## Dependence of the lattice parameter a of MnPt3 (Cu3Au type) on pressure

Calculations with r2SCAN in VASP are used to determine the pressure at which MnPt3 (Cu3Au type) has a lattice parameter a of 3.853 Å, within 0.003 Å. Calculations are available only at 0, 3, 6 and 12 GPa, so the question can be answered only for these settings.

Starting at 3 GPa, the calculation returns 3.895 Å.

It is known that pressure usually shortens the lattice parameters. With the current value too high, the search therefore continues at 6 GPa, where the result is 3.880 Å.

A straight line through the last two runs reaches the target at about 11.4 GPa. The nearest available setting is 12 GPa, which gives 3.852 Å.

With this value inside the tolerance, no further runs are needed.